### Reaching a target mean nearest-neighbour distance in LiBr (rock salt) by adjusting the share of Li replaced by Cs

Which share of Li replaced by Cs gives LiBr (rock salt) a mean nearest-neighbour distance of 3.2109 Å, within 0.0400 Å? Calculations with PBEsol, carried out in Quantum ESPRESSO, settle this. Runs can be carried out at 0, 25, 50, 75 and 100 %, and at no other setting.

The search begins at 25 %, which yields 3.1378 Å.

The target lies above this value. A second run at 0 % is needed to see which way the value moves. It returns 2.7059 Å.

The last step went the wrong way. The next run is therefore at 50 %, on the other side. It gives 3.3419 Å.

Between 25 % and 50 % there is no further setting to try. The target of 3.2109 Å lies between their results, yet both miss the tolerance. The nearer result, 3.1378 Å, belongs to 25 %. A linear estimate puts the crossing at about 34 %.

The following table summarizes every run in chronological order.

| share replaced (%) | mean nearest-neighbour distance (Å) |
|---|---|
| 25 | 3.1378 |
| 0 | 2.7059 |
| 50 | 3.3419 |